Dependence of the mean nearest-neighbour distance of AlInS3 (P6_3/mmc) on biaxial strain in the (10-10) plane

The question is at which biaxial strain in the (10-10) plane the mean nearest-neighbour distance of AlInS3 (P6_3/mmc) reaches 2.420 Å, within 0.002 Å. Calculations with PET-MAD-S 1.6 in UPET answer it. Calculations are available only at -2, -1, 0, +1 and +2 %, so the answer must be chosen from these settings.

Starting at 0 % gives 2.431 Å. It is known that stretching a crystal usually moves its atoms apart. The present value is too high, so the search moves to -1 % and obtains 2.419 Å. This agrees with the target of 2.420 Å within the tolerance, so the search ends after two runs.